Screening of crystals of space group P6/mmm for a target mean nearest-neighbour distance

The task was to find which of 14 crystals of space group P6/mmm has a mean nearest-neighbour distance of 1.91 Å, within 0.05 Å. The mean nearest-neighbour distance was calculated for one candidate at a time with PET-MAD-S 1.6 in UPET. For all candidates, the mean atomic mass was available beforehand, as listed below.

| candidate | mean atomic mass (u) |
|---|---|
| MoO3 | 35.99 |
| ZrBe5 | 22.71 |
| BaSb2 | 126.95 |
| BaP2 | 66.43 |
| BaBi2 | 185.10 |
| AlB2 | 16.20 |
| MgTiB4 | 19.24 |
| BaPt5 | 185.46 |
| Zr3NbB8 | 37.75 |
| NbB2 | 38.18 |
| SrPd5 | 103.29 |
| Hg | 200.59 |
| BaAs2 | 95.72 |
| HfB2 | 66.70 |

Previous results for crystals of space group P6/mmm had shown that a higher mean atomic mass was mostly accompanied by a larger mean nearest-neighbour distance, and the next pick was based on this.

The search started with BaAs2, which gave 2.97 Å.

To bring the value down, a lower mean atomic mass was needed. AlB2, at 16.20 u, was calculated and returned 1.94 Å.

This crystal satisfied the criterion, and the search was closed.